The target is a shear modulus of 102.6 GPa, with a tolerance of 5.0 GPa. We compute candidates from 14 crystals that contain scandium one after the other, using PET-OMAD-S+D3(BJ) in UPET. For each candidate, the formation energy is known from earlier calculations. The table lists these values.

| candidate | structure | formation energy (eV/atom) |
|---|---|---|
| ScGa2In3As6 | Cm | -0.2436 |
| Sc2Al3GaN6 | P3m1 | -1.4852 |
| Y2Sc4GaInN8 | Pm | -1.5948 |
| YScInN3 | Imm2 | -1.3496 |
| Sc6AlN7 | R-3m | -2.1042 |
| ScAl4GaN6 | Cm | -1.4132 |
| ScB7N8 | Cm | -1.2135 |
| YSc2InN4 | Cmmm | -1.5427 |
| Sc3Ga2N5 | C2/m | -1.4203 |
| YSc2InN4 | C2/m | -1.5651 |
| ScAsTe2Se | R3m | -0.7253 |
| YSc2N3 | C2/m | -2.1034 |
| ScAl3In4N8 | Pm | -0.7593 |
| Y2ScAlN4 | Cm | -1.7514 |

Among crystals that contain scandium, a higher formation energy has mostly gone together with a lower shear modulus in earlier results, and the search makes use of this.

The first candidate is YSc2InN4 (Cmmm), and its shear modulus comes out as 123.2 GPa. This is too high, so we take a crystal with a higher formation energy next: YScInN3, whose formation energy is -1.3496 eV/atom. It gives 108.6 GPa. A linear estimate from the last two results places the target near a formation energy of -1.2702 eV/atom. We take ScB7N8, the closest remaining candidate at -1.2135 eV/atom, and obtain 80.2 GPa. We end the search after three runs with no crystal found. Applied to the values obtained, the rule that guides the search requires a formation energy between -1.3496 eV/atom and -1.2135 eV/atom. All untried candidates lie outside this window. The closest value is YScInN3's, 108.6 GPa.